# Adjusting the thickness of a film with (110) faces to set the electron affinity of CdTe (zinc blende)

Calculations with r2SCAN in VASP were made to find at which thickness of a film with (110) faces the electron affinity of CdTe (zinc blende) would come to 3.593 eV, with a tolerance of 0.040 eV. Relaxation of the crystal structures had been carried out earlier, with PBEsol. Calculations could be performed at 4.6, 9.2, 13.8 and 18.4 Å, and at these settings alone.

The first run, at 4.6 Å, gave 3.152 eV. The opening run sat at the limit of the available settings and fell short of the target. With every remaining setting lying on one side, 13.8 Å followed and gave 3.756 eV. Since the results at 4.6 Å and 13.8 Å lay on either side of the target, 9.2 Å was chosen next, between them. The value there was 3.585 eV. The result was therefore close enough to the target of 3.593 eV, and no further runs were made.